## LiCl (rock salt): biaxial strain in the (001) plane needed for a chosen volume per atom

Goal: find the biaxial strain in the (001) plane at which the volume per atom of LiCl (rock salt) reaches 17.37 Å³, within 0.04 Å³. Calculations with PBE in CP2K answer this. Possible settings: -2, -1, 0, +1 and +2 % only.

Starting at 0 %: 17.17 Å³.

Next run: +1 %, chosen because the value is too low and stretching a crystal usually gives it more volume. It gives 17.39 Å³.

The search ends with this run, as the result lies within the tolerance.

Exactly 17.37 Å³ would need about +0.91 %, interpolated between the runs.